The question here is which biaxial strain in the (11-20) plane brings the density of ZnNiSn2 (P-3m1) to 7.630 g/cm³, within 0.008 g/cm³. We answer it with PET-OMat-S calculations in UPET. The choice is limited to the settings that can actually be calculated, namely -1.5, -1, -0.5 and 0 %.

A first calculation at 0 % yields 7.610 g/cm³. The value so far is too low. Since stretching a crystal usually lowers its density, the next setting to try is -1 %, which gives 7.692 g/cm³.

With the target caught between -1 % and 0 %, -0.5 % is the natural next step. It gives 7.652 g/cm³. Neither -0.5 % nor 0 % works. These neighbouring settings give results on either side of the target of 7.630 g/cm³, but both fall outside the tolerance. The best we can do is 0 %, which gives 7.610 g/cm³, while a straight line between the two results crosses the target at about -0.24 %.